Which of 14 crystals of four elements has a formation energy of -0.7435 eV/atom, within 0.0700 eV/atom? Calculations in VASP with PBEsol answer this, one candidate after another.

We know the mean atomic mass of each candidate in advance. The table shows these values.

```
candidate    structure  mean atomic mass (u)
NbAlTlAs2        P-4m2                    95
Al2In2Sb3As         Pm                    90
K2Na2Cl2O       I4/mmm                    30
ZrHf2MoO8        P-42m                    56
SiGeSn2O8        P-4m2                    39
CoPd2PtGe4          Pm                    95
FeNiAgPb          P4mm                   107
Ni7PtSiGe7          Cm                    71
Al2B2PN3          P3m1                    19
MgCd2SeS2         P3m1                    65
MgZnAgPb         F-43m                   101
Ga2In3Sb4As       Imm2                   105
MnCoOsSi         F-43m                    83
SnPbNCl            R3m                    94
```

Within crystals of four elements, crystals with a higher mean atomic mass mostly show a higher formation energy. This comes from earlier results. It guides which candidate we try. The first crystal tried is SiGeSn2O8. The result is -1.7243 eV/atom. The result is too low. The search moves to a higher mean atomic mass. The next candidate is Ni7PtSiGe7, at 71 u. It yields -0.4119 eV/atom. Drawing a straight line through the two latest results gives a mean atomic mass of about 63 u. The nearest candidate left is MgCd2SeS2, with a mean atomic mass of 65 u. Its result is -0.8394 eV/atom. The search ends here without a match. The results so far, together with the rule that guided the search, place the wanted mean atomic mass between 65 u and 71 u. None of the untried candidates has a mean atomic mass in that range. The closest result was that of MgCd2SeS2, at -0.8394 eV/atom.